**Finding a crystal with a given effective electron mass among crystals that contain titanium**

Among 12 crystals that contain titanium, the one with an effective electron mass of 0.544 mₑ is to be found, to within 0.050 mₑ. The candidates are calculated one at a time in SIESTA with WC. A different method, r2SCAN, had been used to relax the crystal structures before these calculations were made.

For each candidate, the minimum direct gap has been calculated before. The values are as follows.

| candidate | minimum direct gap (eV) |
|---|---|
| PbTiO3 (Amm2) | 2.36 |
| HfTi3O8 (C222) | 2.22 |
| Ba3HfTi2O9 (Pmm2) | 2.49 |
| TiO2 (P6_222) | 3.44 |
| Sr3HfTiO7 (I4mm) | 2.11 |
| Sr2HfTiO6 (Amm2) | 2.86 |
| Ba2ZrTiO6 (Pmm2) | 2.68 |
| Ba2SrTi3O9 (Pm) | 2.37 |
| SrTiAl2O6 (P4/mmm) | 0.89 |
| BaSrTi2O6 (P4/mmm) | 2.00 |
| Sr2ZrTiO6 (Pmm2) | 2.79 |
| BaCaTi2O6 (P4/mmm) | 2.03 |

Among crystals that contain titanium, a larger minimum direct gap has mostly been found together with a larger effective electron mass in earlier results. The search is guided by this rule.

The search is started with Ba3HfTi2O9. Its effective electron mass comes out as 0.730 mₑ.

This result is too high, so a crystal with a smaller minimum direct gap is chosen next: HfTi3O8, whose minimum direct gap is 2.22 eV. It gives 0.637 mₑ.

A straight line through the last two results puts the target at a minimum direct gap of about 1.95 eV. Of the remaining candidates, BaSrTi2O6 comes nearest, with 2.00 eV, and gives 0.547 mₑ.

The target, 0.544 mₑ, is met within the tolerance, so the search ends with this crystal after three runs.